### Finding the biaxial strain in the (0001) plane that gives AlBN2 (R3m) the wanted volume per atom

The goal is to find the biaxial strain in the (0001) plane at which the volume per atom for AlBN2 (R3m) comes to 8.075 Å³, within 0.030 Å³. I ran r2SCAN calculations in VASP at several settings. Keep in mind that runs are only possible at -2, -1, 0, +1 and +2 %, so the answer has to be one of those settings.

The first setting tried is 0 %, which gives 8.203 Å³. The value so far is too high. Since stretching a crystal usually gives it more volume, the next setting to try is -1 %, which gave 8.061 Å³. That's within the tolerance, so the search is done. Interpolated between the runs, the setting for exactly 8.075 Å³ is about -0.90 %.